The question addressed here is the share of Mg replaced by Ca needed for the bulk modulus of MgSe (rock salt) to reach 52.4 GPa within 0.7 GPa. It is answered by PBEsol calculations run in VASP 6.6.1. Calculations are available only at 0, 25, 50, 75 and 100 %.

At 25 %, the starting point, the value is 60.8 GPa. The value exceeds the target, but one run alone does not reveal the direction to go. A second run at 75 % gives 54.3 GPa.

A straight line through the previous two results crosses the target at about 90 %. Taking the nearest available setting, 100 %, yields 52.1 GPa. This meets the target 52.4 GPa within the tolerance, and no further run is needed.

All runs described in this section are collected in the following table, in the order in which they were performed.

| share replaced (%) | bulk modulus (GPa) |
|---|---|
| 25 | 60.8 |
| 75 | 54.3 |
| 100 | 52.1 |